Among 13 crystals that contain tellurium, we look for one that reaches an effective hole mass of 0.17 mₑ, within 0.01 mₑ, calculating each candidate with PBEsol in GPAW.

We know the band gap of each candidate from earlier calculations, and the table shows these values.

```
candidate           band gap (eV)
RbBiTe2 (P6_3/mmc)           0.99
NaGaTe2 (I-42d)              1.45
NaLiGa2Te4 (P-42c)           0.92
Ag2HgSiTe3S (Cm)             0.33
Mg2Cd6TeSe4S3 (Cm)           0.97
Cd4TeS3 (Cm)                 0.36
CaMgTe4 (P2_1/c)             1.37
Zn3CdTe2Se2 (Cmm2)           0.73
CaCu2Te2 (P-3m1)             0.92
Zn3TeSeS (P3m1)              0.38
Cd4Te3Se (P-4m2)             0.54
AlInCdTe4 (I-4)              1.20
SnPb5Te6 (C2/m)              0.35
```

Earlier results for crystals that contain tellurium show that those with a larger band gap mostly have a larger effective hole mass, and this guides the choice of the next candidate. We begin with AlInCdTe4 and obtain 0.22 mₑ. A smaller band gap should bring the value down, so we try RbBiTe2 (0.99 eV) and find 1.14 mₑ. With RbBiTe2, the result departs from the target despite the rule of thumb, so the band gap alone does not settle it. Since the value is too high, we choose Ag2HgSiTe3S, with a smaller band gap of 0.33 eV. The calculation gives 0.15 mₑ. The last two points, on a straight line, place the target near a band gap of 0.34 eV. We choose SnPb5Te6, whose band gap of 0.35 eV comes closest, and obtain 0.08 mₑ. The value for SnPb5Te6 moves the wrong way. Clearly the band gap is not all that counts. Since the value is too low, we choose Cd4Te3Se, with a larger band gap of 0.54 eV. The calculation gives 0.14 mₑ. A straight line through the last two results puts the target at a band gap of about 0.64 eV. Among the crystals left, Zn3CdTe2Se2 comes nearest with 0.73 eV, and it gives 0.18 mₑ. That matches the target of 0.17 mₑ, and the search stops after six runs.